**A crystal with a chosen band gap among crystals that contain zinc**

Among 12 crystals that contain zinc, one with a band gap of 0.51 eV is sought. The tolerance is 0.08 eV. Candidates are calculated one after the other with rev-vdW-DF2 in VASP 6.6.1. The table below shows the formation energy for each candidate. These values come from earlier calculations.

| candidate | structure | formation energy (eV/atom) |
|---|---|---|
| ZnGaAgPt | F-43m | -0.1319 |
| MgZnI4 | P2/m | -1.0781 |
| Zn2Ge3Sn3O8 | P4mm | -1.2549 |
| Zn4SnTe4Se | P4mm | -0.0181 |
| Zn2SnTe3 | P3m1 | -0.2538 |
| ZnSnSe2 | P4mm | -0.2465 |
| Zn2Cd3Sn3O8 | P4mm | -1.0870 |
| ZnCu2SnO4 | I4mm | -0.9104 |
| ZnPbSeS | P6_3mc | -0.5676 |
| Zn2GeTe3 | P3m1 | -0.1936 |
| MgZnBr4 | P2/m | -1.4127 |
| Zn4Te3Se | P4mm | -0.3403 |

Earlier results cover crystals that contain zinc. In them, a smaller band gap usually accompanies a higher formation energy. That trend guides which candidate comes next.

The opening candidate is Zn2Ge3Sn3O8, with a result of 0.92 eV. This lies above the target. The search moves to a higher formation energy. The candidate is MgZnI4 (-1.0781 eV/atom), and it gives 1.88 eV. For MgZnI4, the value went the wrong way. The rule of thumb failed here. The formation energy alone does not decide. The search continues. With the result too high, a higher formation energy was called for, and Zn4Te3Se (-0.3403 eV/atom) came next, giving 0.47 eV. The match is found. The search ends here, after three runs.